Finding the thickness of a film with (100) faces that gives MgZnO2 (Pmn2_1) the wanted band gap

We look for the thickness of a film with (100) faces that gives MgZnO2 (Pmn2_1) a band gap of 4.596 eV, within 0.006 eV, using PBE0@PBE calculations in GPAW. The crystal structures were relaxed beforehand with PBE, a different method from the one used for these values. Runs can only be set up at the following settings: 5, 6.6, 8.3 and 9.9 Å.

The first run, at 6.6 Å, gives 4.658 eV. This is too high, and a single run does not show which way to go, so a second run is made at 5 Å. It gives 4.667 eV. Wrong direction. On the other side, at 8.3 Å, the result is 4.598 eV. The target of 4.596 eV is now met within the tolerance, and the search is complete.